# Selection of a crystal by minimum direct gap from crystals of three elements

Among 14 crystals of three elements, we search for one with a minimum direct gap of 0.88 eV, within 0.20 eV. Candidates are calculated one at a time with AM05 in SIESTA. The crystal structures were relaxed beforehand with PBEsol.

The table lists the known mean atomic mass of every candidate.

```
candidate,mean atomic mass (u)
ZrHfO4 (P-4m2),55.6
Si3Pb3N8 (R3),58.4
Ge2TeSe (R-3m),88.0
ZrHf3Se8 (Amm2),104.9
Pb5Te2Se3 (C2/m),152.8
K5Br2Cl3 (R-3m),46.2
MgZn2S3 (I-4m2),41.9
HfSnO4 (R-3m),60.2
YAuO2 (P6_3/mmc),79.5
MgZn3O4 (P3m1),35.6
Ga3In2As5 (C2),81.3
AlGa2N3 (Cm),34.7
YAlSe3 (R-3c),70.6
BiSeCl (Pnma),107.8
```

In crystals of three elements, earlier results link a higher mean atomic mass mostly to a smaller minimum direct gap. This trend guides which candidate comes next. ZrHf3Se8 comes first and gives 0.27 eV. This is too low, so a crystal with a lower mean atomic mass is next: Ge2TeSe, at 88.0 u. It gives 0.17 eV. Against the rule of thumb, Ge2TeSe moved the result away from the target. The mean atomic mass is not all that counts, and the search goes on. Since the value falls short of the target, YAlSe3 follows, with a lower mean atomic mass (70.6 u) and a result of 0.76 eV. This is within tolerance of the target, 0.88 eV, so this crystal is the one sought. The search took three runs.